Among 14 crystals that contain lead, which one has a band gap equal to 1.715 eV, to within 0.090 eV? We answer this by calculating the band gap of candidates in turn, using PBEsol in VASP.

We begin with the formation energy of each candidate, known from previous calculations and set out below.

```
candidate,formation energy (eV/atom)
Ge5Pb2C (P3m1),0.6564
AgPb (P4/nmm),0.0551
Ca2HfPbO6 (I4/m),-2.5908
ZnAlPb (P4mm),0.2313
TaAlPb2O6 (P4/mmm),-2.3056
Sn2PbTe2Se (P3m1),-0.3649
Ag6Au2Pb6BiSb (Amm2),0.0841
CrPbO4 (P2_1/c),-1.7219
LaTaPb2O6 (Pmm2),-2.2989
Sn2PbC3 (P3m1),0.9957
CaZr2PbO6 (Amm2),-2.9545
MgPb4TeSe4 (R3m),-0.6080
Na2CdPb (F-43m),-0.1551
Pb5Te2Se3 (C2/m),-0.4640
```

Earlier results for crystals that contain lead show that those with a higher formation energy mostly have a smaller band gap. We use this to guide the choice. The search opens with MgPb4TeSe4, which gives 0.251 eV. The result is below the target. The next candidate should have a lower formation energy, and LaTaPb2O6, at -2.2989 eV/atom, gives 1.760 eV. This is the crystal that meets the target of 1.715 eV, and we stop after two runs.